## Screening of films with (110) faces for a given electron affinity

This search looks for an electron affinity of 1.6 eV, within 0.1 eV, among 10 films with (110) faces. Each candidate is calculated in turn with PBE+D3(BJ) in CP2K.

For each candidate, the mean nearest-neighbour distance is known from previous calculations. These values are shown below.

```
candidate      crystal structure                     film  mean nearest-neighbour distance (Å)
Ga5As2P3(110)                  –  10 Å, As at the surface                                 2.36
SiO2(110)                 rutile                    8.9 Å                                 1.74
InAs(110)            zinc blende                    6.5 Å                                 2.66
InP(110)             zinc blende                   12.6 Å                                 2.55
LiCl(110)              rock salt                    3.6 Å                                 2.32
Ga5P3N2(110)                   –   10 Å, N at the surface                                 2.14
KF(110)                rock salt                    3.8 Å                                 2.51
RbKIBr(110)               P4/mmm                   14.1 Å                                 3.45
ZnCdTeS(110)                   –    9 Å, S at the surface                                 2.47
LiGaO2(110)               P4/mmm                    4.2 Å                                 1.98
```

Among films with (110) faces, those with a larger mean nearest-neighbour distance mostly have a smaller electron affinity, according to earlier results. The search uses this trend.

1. The first candidate is Ga5As2P3(110). Its electron affinity comes out as 4.0 eV.
2. This exceeds the target. The next candidate has a larger mean nearest-neighbour distance. We choose RbKIBr(110), with 3.45 Å, which yields 1.7 eV.

This crystal is therefore the one sought, and the search ends.